Among 17 crystals that contain bismuth, a crystal with a maximum zone-centre phonon frequency without LO shift of 210.32 cm⁻¹, within 20.00 cm⁻¹, is sought. Candidates are calculated one after the other with SevenNet-0 in SevenNet 0.13.0. The following table lists the volume per atom of the candidates, taken from earlier calculations.

```
candidate,volume per atom (Å³)
AlIn2Bi3 (P3m1),38.1
LuBiSb (C2),28.4
LaSc2BiO6 (R32),13.6
LiScBi2O7 (C2),14.1
NaBiTeSe (R3m),30.6
Sc2MnBiO6 (R3),12.8
KSrTiBiO6 (F-43m),13.7
SrCaFe2Bi4 (P4mm),27.0
NbBiO4 (Cmmm),14.7
Li2NbBiO6 (R-3),11.8
Sr2TaBiO6 (Amm2),17.5
GaInBi2O6 (P-6m2),14.8
NaBiSeS (Pmn2_1),25.3
Bi4INO4 (C2/m),19.6
GdPtBi (P4_2/mmc),26.7
GeBiSbSe4 (I-4m2),28.0
MgHgBi (half-Heusler),28.8
```

For crystals that contain bismuth, it is known from earlier results that a larger volume per atom mostly goes with a lower maximum zone-centre phonon frequency without LO shift. Candidates are chosen with this in mind. A first calculation was made for LiScBi2O7, giving 603.52 cm⁻¹. That is too high, so the next candidate should have a larger volume per atom: GdPtBi, with a volume per atom of 26.7 Å³. It gives 135.45 cm⁻¹. According to a straight line through the last two results, a volume per atom of about 24.7 Å³ is needed. The nearest remaining candidate, NaBiSeS (25.3 Å³), gave 213.04 cm⁻¹. The target of 210.32 cm⁻¹ is met by this crystal, so the search is ended here.